We seek the strain along [010] under uniaxial stress at which AlCuAgPt (Pmmm) has a mean nearest-neighbour distance of 2.668 Å, within 0.001 Å. The answer comes from optB88-vdW calculations in CP2K 2026.2. We can compute results at -1.6, -0.8, 0, +0.8 and +1.6 %, and at no other setting.

A first run at 0 % gives 2.672 Å.

The value so far is too high. It is known that stretching a crystal usually moves its atoms apart. The next run therefore used -0.8 % and gave 2.669 Å. The result lies within the tolerance. No further runs are needed.